Here is our question. Which of 12 crystals of space group R-3c has a band gap of 2.688 eV, within 0.100 eV? We calculate the band gap for one candidate at a time, using LDA in Quantum ESPRESSO.

Before we start, let us look at what is known. Earlier calculations provide the formation energy of each candidate. The table lists them.

| candidate | formation energy (eV/atom) |
|---|---|
| Ca3W2O9 | −2.88 |
| Ba3NaBiO6 | −2.37 |
| CaCO3 | −2.59 |
| Ba3NaSbO6 | −2.59 |
| Sr3W2O9 | −2.98 |
| W2Pb3O9 | −1.99 |
| LiBiO3 | −1.45 |
| Al2O3 | −3.43 |
| LaAlO3 | −3.73 |
| Ba3W2O9 | −3.01 |
| SrCO3 | −2.56 |
| LiNbO3 | −2.88 |

We can use earlier results for crystals of space group R-3c. In these, a higher formation energy usually comes with a smaller band gap. So the formation energy helps us choose. We start with Al2O3. The calculation gives 6.341 eV. This result is too high. So we pick a crystal with a higher formation energy. We choose W2Pb3O9, whose formation energy is −1.99 eV/atom. It gives 2.685 eV. With 2.685 eV, W2Pb3O9 is within the tolerance. So W2Pb3O9 is our result. The search needed two runs.